Searching crystals of space group F-43m for a target band gap

The aim is to find, among 12 crystals of space group F-43m, one with a band gap of 1.256 eV, within a tolerance of 0.200 eV. The calculations use PBE+rVV10L in VASP and are done one candidate at a time.

The mean nearest-neighbour distance of each candidate is known from earlier calculations and is listed below.

| candidate | mean nearest-neighbour distance (Å) |
|---|---|
| CoNiCuRu | 2.51 |
| ZrVMnOs | 2.68 |
| Si5PbN8 | 1.87 |
| LiLu4AlS8 | 2.44 |
| LiLu4InS8 | 2.53 |
| HfSiO4 | 1.68 |
| TiCoNiRu | 2.55 |
| SnSiO4 | 1.67 |
| Si5GeN8 | 1.84 |
| TaCoNiRu | 2.60 |
| TiSiO4 | 1.66 |
| SiGeO4 | 1.64 |

In earlier results for crystals of space group F-43m, the band gap was mostly smaller when the mean nearest-neighbour distance was larger. The next candidate is chosen with this in mind.

The search begins with ZrVMnOs, and the result is 0.000 eV.

The value lies below the target. The next candidate, LiLu4AlS8, has a smaller mean nearest-neighbour distance of 2.44 Å and yields 1.256 eV.

This is the crystal we were looking for, and the search ends here.